Problem: which of 14 crystals of three elements has a shear modulus of 178 GPa, within 7 GPa? We calculate the shear modulus one candidate at a time, with MACE-MPA-0 in MACE 0.3.16. Earlier calculations give the mean nearest-neighbour distance of each candidate. The table below lists these values.

| candidate | structure | mean nearest-neighbour distance (Å) |
|---|---|---|
| Zr7NiSi8 | Pm | 2.552 |
| GeSn2Pb3 | Cm | 2.780 |
| TaV4C5 | I4/mmm | 2.049 |
| Ca4Mg7Zn | Amm2 | 3.182 |
| NiCu5O8 | R-3m | 1.946 |
| Al2CuPt2 | P3m1 | 2.517 |
| CdCo7O8 | P3m1 | 2.010 |
| TaNb3N4 | P-6m2 | 2.211 |
| Fe9NiPd2 | P4/mmm | 2.523 |
| VGeS4 | I4_1md | 2.313 |
| CoIrSi2 | P2_1 | 2.356 |
| IrRu3O8 | Cmmm | 1.978 |
| Y3Zn2Cu | P4/mmm | 3.056 |
| Hg6SeS5 | P3m1 | 2.608 |

Earlier results give us a guide for crystals of three elements. In them, the mean nearest-neighbour distance and the shear modulus mostly move in opposite directions. So a larger mean nearest-neighbour distance points to a lower shear modulus.

We start with Ca4Mg7Zn. The calculation gives 18 GPa.

Too low. Next comes TaV4C5, with a smaller mean nearest-neighbour distance of 2.049 Å. It yields 194 GPa.

From the last two points, a straight line predicts a mean nearest-neighbour distance of roughly 2.152 Å. The nearest remaining crystal is TaNb3N4, with 2.211 Å. It yields 182 GPa.

The value matches the target within the tolerance. This crystal is the one sought, found after three runs.